Which of the crystals that contain aluminium has the wanted formation energy

Our search covers 13 crystals that contain aluminium. The target is a formation energy of -0.6198 eV/atom with a tolerance of 0.1000 eV/atom. Each step is one calculation with LDA in the unnamed plane-wave code.

For every candidate, the volume per atom is already known from earlier calculations. Here they are.

```
candidate          volume per atom (Å³)
MgZrAl2O6 (R32)                    9.12
Al3GaO6 (R3)                       8.59
AlGa3SbP3 (Pmm2)                  21.57
AlNi2Mo (Heusler)                 12.14
Al3In5P4N4 (Cm)                   17.60
AlAuO2 (P4/mmm)                   11.94
AlGaBiAs (R3m)                    26.45
Al5As2P3 (R3m)                    20.92
LaYAl2O6 (P4/mmm)                 10.05
AlGa4In3P8 (R3m)                  21.53
AlIr (R-3m)                       13.68
YAl3N4 (Pm-3m)                    10.08
TiAlO3 (R3c)                       9.20
```

Earlier results for crystals that contain aluminium show that those with a larger volume per atom mostly have a higher formation energy. We use this to guide the choice.

We begin with MgZrAl2O6. Its formation energy comes out as -3.3453 eV/atom. The value is below the target. We therefore choose Al5As2P3, which has a larger volume per atom of 20.92 Å³, and obtain -0.5461 eV/atom. That is close enough to -0.6198 eV/atom, and the search ends with this crystal.